At which strain along [100] under uniaxial stress does SrO2 (I4/mmm) reach a transverse strain of 0.56 %, within 0.06 %? I worked this out with PBEsol calculations in the unnamed code. Runs are possible at -2, -1, +1 and +2 % and at no setting in between.

The run at −1 % came first, with 0.28 %.

With the current value too low, and given that a crystal that is stretched in one direction usually shrinks across it, the sensible next step was −2 %. It produced 0.56 %.

With that, the target of 0.56 % is met within the tolerance, and the search is done.